16 crystals that contain ruthenium are candidates. Goal: density 7.335 g/cm³ within 0.200 g/cm³. The density of each is computed in turn with PBE in the unnamed plane-wave code. The table lists the mean atomic mass of each candidate, known beforehand.

```
candidate	structure	mean atomic mass (u)
IrRu2	CdI2 type	131.45
RuSn3	Cu3Au type	114.30
Ti2RuC3	I4/mmm	38.81
TiRu3O8	Immm	39.92
Rh2Ru	I4/mmm	102.30
Ru3B2	P-3m1	64.97
LaRuAsO	P4/nmm	82.73
RuS2	fluorite	55.06
RuS	zinc blende	66.56
Ru5B3	P-6m2	67.22
RuWO4	Cm	58.15
Ru3C	P6_3/mmc	78.81
Mn2RuSe4	P6/mmm	75.26
LiRu	Fd-3m	54.00
ZrRuSi4	P6/mmm	50.77
TiRu4	P2_1/m	90.43
```

Guide for the choice: in earlier results on crystals that contain ruthenium, those with a higher mean atomic mass mostly had a higher density. Rh2Ru is calculated first: 10.235 g/cm³. Above target. Mn2RuSe4, whose mean atomic mass is lower at 75.26 u, gives 3.445 g/cm³. Linear estimate: target at mean atomic mass ≈ 90.75 u. The closest remaining candidate, TiRu4 at 90.43 u, gives 10.571 g/cm³. By a linear estimate from the last two results, the target lies at about 83.54 u in mean atomic mass. Next is LaRuAsO (82.73 u): 7.462 g/cm³. This crystal matches the target of 7.335 g/cm³. The search ends after four runs.